The strain along [110] under uniaxial stress required for the volume per atom of Ca2GeO4 (I4/mmm) to reach 11.72 Å³, within a tolerance of 0.01 Å³, is located by a series of r2SCAN runs in VASP. Only the settings 0, +0.5, +1 and +1.5 % were accessible to the calculations.

The search is started at +1 %, where 11.78 Å³ is obtained. +0.5 % was tried next, because the value so far was too high and stretching a crystal usually gives it more volume. It gave 11.75 Å³. A linear estimate from the last two runs places the target near 0.00 %, so the closest available setting, 0 %, is used next and yields 11.71 Å³. With this value, the target of 11.72 Å³ is reached within the tolerance after three runs, and the search was stopped.